The question is which of 11 crystals of space group Pc that contain oxygen has a lattice parameter b of 5.022 Å, within 0.030 Å. I calculated the lattice parameter b for one candidate at a time, with r2SCAN in VASP 6.6.1. The candidates and their known mean atomic mass:

| candidate | mean atomic mass (u) |
|---|---|
| ZnCdSiGeO6 | 37.45 |
| SiGeO4 | 27.45 |
| ZnAg2SiSO3 | 48.66 |
| HfWO4 | 71.05 |
| TiWO4 | 49.28 |
| ZrWO4 | 56.51 |
| MgZn3O4 | 35.56 |
| Sc3InO6 | 34.57 |
| Na2MgSiO4 | 20.30 |
| ZnAg2SiO4 | 46.65 |
| HfVO4 | 48.90 |

I went by a trend seen in earlier results for crystals of space group Pc that contain oxygen. Those with a higher mean atomic mass mostly have a smaller lattice parameter b. ZnCdSiGeO6 came first. Its lattice parameter b is 5.117 Å. The result is above the target. I moved to a crystal with a higher mean atomic mass, ZnAg2SiO4 with 46.65 u. It comes out at 5.465 Å. ZnAg2SiO4 took the result further from the target. That shows the mean atomic mass is only a rough guide. Since the value exceeds the target, ZrWO4 is chosen next for its higher mean atomic mass of 56.51 u. Result: 5.054 Å. That is too high. So the next candidate has a higher mean atomic mass: HfWO4, at 71.05 u. It gives 5.043 Å. So this is the crystal that meets 5.022 Å.